Among 11 crystals of space group Cmc2_1, I look for one whose band gap is 5.2 eV within 0.1 eV. Each candidate gets its own PBE calculation in CP2K. I took the structures from an earlier relaxation with PBEsol.

The mean atomic mass of all candidates is known beforehand. It is given in the following table.

| candidate | mean atomic mass (u) |
|---|---|
| Cs2S3 | 72.40 |
| Li2SiO3 | 14.99 |
| Cs2Te3 | 129.72 |
| Rb2S3 | 53.42 |
| WP2 | 81.93 |
| TaVO4 | 49.31 |
| Ti2N2O | 27.95 |
| NiPt3Si4 | 94.53 |
| Si2P2O | 26.82 |
| Cs2Se3 | 100.55 |
| LiSnSb | 82.47 |

Earlier results for crystals of space group Cmc2_1 show that those with a higher mean atomic mass mostly have a smaller value of band gap. I use this to choose the next candidate.

For TaVO4, the first candidate, the band gap comes out as 0.5 eV.

Too low, so I move to a lower mean atomic mass and pick Li2SiO3 (14.99 u). The result is 5.2 eV.

This crystal meets the target, and I end the search.